The target is a volume per atom of 26.74 Å³ for GaInSe2 (I4/mcm), with a tolerance of 0.07 Å³. The biaxial strain in the (100) plane is varied, and each setting is calculated with PBE in GPAW. Only the values -4.5, -3, -1.5 and 0 % can be sampled in the calculations.

The starting point is -1.5 %. It gives 26.24 Å³.

The value is too low at this point. We moved to 0 %, since stretching a crystal usually gives it more volume. The new value is 26.73 Å³. This is within the tolerance of the target. The search ends here.